**Finding the strain along [100] under uniaxial stress that gives BaAgSeF (P4/nmm) a wanted volume per atom**

At which strain along [100] under uniaxial stress does the volume per atom of BaAgSeF (P4/nmm) reach 22.81 Å³, within 0.01 Å³? We answer this with HSE06 calculations in the unnamed code. Keep in mind that runs can be done at 0, +1, +2 and +3 % and nowhere in between.

We start at +3 % and get 22.90 Å³. The value is too high. Since stretching a crystal usually gives it more volume, the next setting to try is +1 %, which gives 22.73 Å³. A linear estimate from the last two runs points to about +1.9 %, so we run at +2 %, the closest setting, and get 22.81 Å³. That is close enough to 22.81 Å³, so we stop.